Using PET-OMAD-S in UPET, we look for the share of Se replaced by Te at which the Young's modulus of BaSe (rock salt) comes to 50.3 GPa, with a tolerance of 0.8 GPa. We can only run the calculations at 0, 25, 50, 75 and 100 %.

The search starts at 25 %, where the result is 48.6 GPa. Because the result is too low and one run gives no direction, we add a run at 75 %, which yields 42.9 GPa. Drawing a straight line through the last two results, we place the target at about 10 %. At 0 %, the nearest setting we can use, the result is 52.5 GPa. The search ends here without a setting that works. Between 0 % and 25 % the result crosses 50.3 GPa, but both values fall outside the tolerance. Of the two, 25 % comes closest with 48.6 GPa. A straight line between them hits the target at roughly 14 %.